Searching films with (010) faces that contain tungsten for a wanted work function

Here we ask which of 11 films with (010) faces that contain tungsten comes within 0.030 eV of a work function of 4.791 eV. Calculations with PBE in the unnamed code are run for one candidate after another. Here are the values of mean nearest-neighbour distance for the candidates, known from earlier calculations.

```
candidate,crystal structure,film,mean nearest-neighbour distance (Å)
W3Mo(010),Cmmm,9.0 Å,2.6851
Zr3PtRuW2Si2(010),–,"12 Å, Pt at the surface",2.5949
W2Si3Ge(010),Amm2,4.6 Å,2.5699
W2MoSi4Ge2(010),Imm2,14.7 Å,2.5975
Hf2TiWC4(010),C2/m,4.8 Å,2.1383
W2MoN3(010),Cm,7.2 Å,2.1167
TaW(010),Cmmm,13.9 Å,2.7601
ZrVW2Si4(010),–,"10 Å, V at the surface",2.4844
NbWMo2(010),Cmm2,6.8 Å,2.7156
W3MoSi8(010),Cmmm,11.8 Å,2.5666
TiWSi2(010),–,"8 Å, W at the surface",2.6354
```

Among films with (010) faces that contain tungsten, a larger mean nearest-neighbour distance usually goes with a larger work function, according to earlier results. This helps us decide which candidate to try next.

Our first calculation is for W2Si3Ge(010), with a result of 4.619 eV. That is too low, so next we take a crystal with a larger mean nearest-neighbour distance: W3Mo(010), whose mean nearest-neighbour distance is 2.6851 Å. It gives 4.741 eV. A straight line through the last two results puts the target at a mean nearest-neighbour distance of about 2.7323 Å. Of the candidates left, NbWMo2(010) comes nearest (2.7156 Å), and it gives 4.685 eV. NbWMo2(010) did not behave as the rule of thumb suggested: its result moved away from the target. So the mean nearest-neighbour distance is not the whole story, and we keep searching. We are too low, which points to a crystal with a larger mean nearest-neighbour distance. With 2.7601 Å, TaW(010) fits, and it gives 4.772 eV. That makes this crystal the one we wanted, and the search is done.